The task: find the biaxial strain in the (001) plane at which BaTiO3 (cubic perovskite) has a density of 5.994 g/cm³, within 0.006 g/cm³. We use rigid-ion Morse in LAMMPS for each run. Pick from -0.8, 0, +0.8 and +1.6 %. Those are the only settings we can run.

First run: at 0 %, we get 6.039 g/cm³. The last value was too high. Since stretching a crystal usually lowers its density, the right move is toward +1.6 %. The result there is 5.953 g/cm³.

Draw a straight line through the last two results. It hits the target near +0.84 %. We run at +0.8 %, the closest setting we have, and get 5.997 g/cm³. This is close enough to the target of 5.994 g/cm³, and we stop after three runs.

All the runs above are gathered in the next table. The order is the order in which they were run.

| strain (%) | density (g/cm³) |
|---|---|
| 0 | 6.039 |
| 1.6 | 5.953 |
| 0.8 | 5.997 |